Among 14 crystals of space group P3m1 that contain sulfur, we look for one with a maximum zone-centre phonon frequency without LO shift of 556.29 cm⁻¹, to within 9.00 cm⁻¹. Candidates are calculated one after another with MACE-MPA-0 in MACE.

The mean atomic mass is already known for each candidate and is listed below.

```
candidate    mean atomic mass (u)
LiAlS2                      24.51
Cd2Hg2SeS3                 100.14
LiYSO                       35.98
Zn4TeS3                     60.66
Zn5Hg3S8                    74.07
ZnPbSeS                     95.90
CdZnS2                      60.48
Cd4Hg2Te5S                 126.74
Cd3HgSeS3                   89.12
Zn2Cd2TeS3                  72.42
Ba3SrTaNbS9                 70.80
Cd2Hg2TeS3                 106.22
Zn2HgSeS2                   79.07
Zn6TeS5                     56.68
```

Among crystals of space group P3m1 that contain sulfur, a higher mean atomic mass has mostly gone with a lower maximum zone-centre phonon frequency without LO shift in earlier results. The search uses this as a guide.

Cd4Hg2Te5S is calculated first and gives 237.05 cm⁻¹.

Too low. Next is a crystal with a lower mean atomic mass, namely LiYSO (35.98 u), which gives 470.22 cm⁻¹.

Since the value is below the target, we move to a lower mean atomic mass and take LiAlS2, whose mean atomic mass is 24.51 u. The result is 559.58 cm⁻¹.

This crystal meets the target 556.29 cm⁻¹ within the tolerance, so it is the one sought. The search ends after three runs.